It was to be determined at which pressure the lattice parameter b of B4As2PN (Pmm2) comes to 6.09 Å within 0.04 Å. Calculations were performed with VASP 6.6.1 at the PBE+D3(BJ) level. The accessible settings are restricted to 0, 1.5, 3, 4.5 and 6 GPa, and no runs are possible at any other value.

The starting point was 0 GPa, for which 6.92 Å was found. So far the result is too high. It is known that pressure usually shortens the lattice parameters. Accordingly, 3 GPa is chosen as the next setting, and 6.34 Å is obtained. Drawing a straight line through the last two points yields about 4.3 GPa for the target. The next run was therefore performed at 4.5 GPa, giving 6.20 Å. A linear estimate from the two most recent runs gives about 5.7 GPa. Since 6 GPa is the nearest available setting, it was used. The result was 6.07 Å. The tolerance is met, and the search is concluded with four runs in total.